For InCuAgSn (Pm), the aim is a mean nearest-neighbour distance of 2.6814 Å, within 0.0020 Å, by adjusting the biaxial strain in the (001) plane. Each run is calculated with PBEsol in VASP. Calculations are available only at -2.4, -1.2, 0, +1.2 and +2.4 %.

Starting at +2.4 %, the result is 2.7273 Å. The value so far is too high. Since stretching a crystal usually moves its atoms apart, the next setting is 0 %, which gives 2.7031 Å. A linear estimate from the last two runs puts the target near -2.2 %. The closest setting available is -2.4 %, which gives 2.6821 Å. The search thus ends after three runs, the target of 2.6814 Å being met within the tolerance.